# Screening crystals of space group Pm for a specified mean nearest-neighbour distance

To find a crystal with a mean nearest-neighbour distance of 2.3100 Å, within 0.0300 Å, among 14 crystals of space group Pm, the candidates are calculated successively with LDA in SIESTA 5.4.2. The mean atomic mass of each candidate, already known, is listed in the following table.

\begin{tabular}{lr}
\hline
candidate & mean atomic mass (u) \\
\hline
Ni3IrSi2Ge2 & 71.22 \\
Mg2ZnCdO4 & 36.30 \\
AlGaIn2As2P2 & 67.27 \\
Al2GaIn5N8 & 50.62 \\
GaInSb2 & 107.02 \\
Ni3PdSi2Ge2 & 60.49 \\
HfNbCo4Mo2Si4 & 67.61 \\
HfTiAs2Br2 & 89.33 \\
Ga8Te3Se3S2 & 77.60 \\
Pb2TeS & 143.51 \\
In3Ag3Sn2 & 113.19 \\
ZrTiTe2Se2 & 92.04 \\
Zr3HfSi4 & 70.56 \\
Si3Ge3Sn2 & 67.45 \\
\hline
\end{tabular}

The choice is guided by a trend in earlier results for crystals of space group Pm: those with a higher mean atomic mass mostly show a larger mean nearest-neighbour distance. The first candidate is HfNbCo4Mo2Si4, for which the mean nearest-neighbour distance comes out as 2.3504 Å. This result is too high, so a crystal with a lower mean atomic mass is taken next: Ni3PdSi2Ge2, with a mean atomic mass of 60.49 u. It gives 2.3099 Å. This crystal is therefore the one sought, and the search ends.